The aim is to find, among 11 crystals that contain gallium, one whose minimum direct gap comes to 1.96 eV, within 0.08 eV. I ran HSE06 in the unnamed code for one candidate at a time. The structures used here had already been relaxed with r2SCAN. I already had the mean atomic mass of each candidate. The list follows.

| candidate | structure | mean atomic mass (u) |
|---|---|---|
| AlGa2In2N5 | I-4m2 | 46.6 |
| GaIn5N6 | P31m | 60.7 |
| GaIn3As4 | R3m | 89.2 |
| GaS | Pnnm | 50.9 |
| Ga6As5P | Cm | 68.7 |
| AlGa2InAs4 | P3m1 | 72.6 |
| AlGa3InP5 | R3m | 50.6 |
| GaIn4As2P3 | Imm2 | 77.2 |
| Ga6Sb5As | Cm | 91.8 |
| GaIn4Sb5 | I-4m2 | 113.8 |
| Y2Sc2Ga2InN7 | Imm2 | 44.3 |

I chose candidates using a trend from earlier results for crystals that contain gallium. Within this group, a higher mean atomic mass is mostly accompanied by a smaller minimum direct gap.

For the first candidate, AlGa2InAs4, I obtained 1.07 eV.

That is too low, so I moved to a crystal with a lower mean atomic mass: AlGa3InP5, at 50.6 u. It gave 1.98 eV.

The value is close enough to 1.96 eV, so this crystal is the one I wanted, found after two runs.